Biaxial strain in the (001) plane as a control on the volume per atom of MgAl2Se2S2 (I4_1md)

We ask at which biaxial strain in the (001) plane the volume per atom of MgAl2Se2S2 (I4_1md) reaches 20.546 Å³, within 0.020 Å³, and answer with PET-OMAD-S calculations in UPET. We restrict the search to 0, +1.2, +2.4 and +3.6 %, since these are the only settings at which a run is possible.

Our first setting is 0 %. It gives 20.291 Å³. So far the result is too low. We know that stretching a crystal usually gives it more volume. This points us to +2.4 %, and the run there gives 20.560 Å³. With this value inside the tolerance, the search is complete after two runs. Interpolating between the runs, we would reach exactly 20.546 Å³ at about +2.28 %.